## Tuning the minimum direct gap of PtS (P4_2/mmc) by biaxial strain in the (001) plane

At which biaxial strain in the (001) plane does the minimum direct gap of PtS (P4_2/mmc) reach 1.52 eV, within 0.01 eV? Calculations with HSE06@PBE in GPAW 26.7.0 answer this. Before these calculations, all structures had been relaxed with r2SCAN. The data set covers -4.5, -3, -1.5 and 0 % and no other settings.

The first run, at 0 %, gives 1.57 eV.

The first result, from an end setting, was too high. Settings on one side are all that is left. We try -1.5 % next. The result is 1.52 eV. The result is within the tolerance, so no further run is needed.